I tried to determine the strain along [1-100] under uniaxial stress at which Ti5Ge3 (P6_3/mcm) reaches a volume per atom of 15.52 Å³, allowing a deviation of 0.01 Å³. All runs were done with PBEsol in the unnamed plane-wave code. Runs were possible only at -3, -2, -1 and 0 %, so I had to choose from these values.

My first run, at -3 %, gave 15.45 Å³. Because stretching a crystal usually gives it more volume, and my value was too low, I tried -1 % next and obtained 15.59 Å³. From a linear estimate based on the last two runs, the target should be at about -2.0 %. I ran the closest available setting, -2 %, and got 15.52 Å³. Since this lies within the tolerance, I took it as the final result and stopped.